Among 14 crystals that contain sulfur, we searched for one with a density of 6.499 g/cm³ to within 0.200 g/cm³. Each candidate was calculated in turn with MACE-MPA-0 as implemented in MACE 0.3.16. The candidates and their known mean atomic mass are listed below.

```
candidate    structure  mean atomic mass (u)
ZrHf2SiS8           Cm                 61.06
Zn4SiS6             Cc                 43.81
Ba2Ca2BiSbS       I4mm                102.52
ScGa2InS6         Imm2                 49.16
Zn2Cd2HgS5         R3m                 71.65
GaIn3Se3S3          P1                 74.73
GaTl3S4           I422                101.39
CuS           P4_2/mmc                 47.80
RbK3SeS4           R3m                 45.55
CoS          NiAs type                 45.50
NaLiAl2S4       C222_1                 26.52
Zn4CdSeS4          R3m                 58.11
ZrHfS4          P2_1/m                 66.33
Zn5TeSe2S2        Imm2                 67.66
```

In earlier results for crystals that contain sulfur, crystals whose mean atomic mass is higher mostly have a higher density. We rely on this trend when selecting candidates. We started with ScGa2InS6, which gave 3.694 g/cm³. To raise the result, the next candidate needed a higher mean atomic mass. GaTl3S4, with 101.39 u, gave 6.475 g/cm³. It is therefore the crystal that was looked for. The search required two runs.